There are 11 crystals of space group Pm-3m that contain selenium to choose from. We want one with a volume per atom of 23.1 Å³, give or take 0.9 Å³. We calculate one candidate at a time with PBE in the unnamed code. The following table lists the mean atomic mass of the candidates, which is already known.

| candidate | mean atomic mass (u) |
|---|---|
| SnPb3Se4 | 132.02 |
| LuSc4Se3 | 73.96 |
| SbSe4 | 87.53 |
| Zr3SnSe | 94.27 |
| MgCd3Se4 | 84.68 |
| ScSn3Se | 96.01 |
| Sn4Se3S | 92.98 |
| Hg2Se3 | 127.62 |
| Li3SeF | 23.76 |
| Sb6Se | 115.65 |
| Li3HSe | 20.16 |

The choice was guided by earlier results for crystals of space group Pm-3m that contain selenium. In that group, those with a higher mean atomic mass mostly have a larger volume per atom.

Our first candidate is Li3SeF, with a calculated volume per atom of 12.8 Å³. Since the result is too low, we look for a higher mean atomic mass. LuSc4Se3 has 73.96 u. Its result is 22.3 Å³. This is within the tolerance of the target. So this is the crystal we were looking for.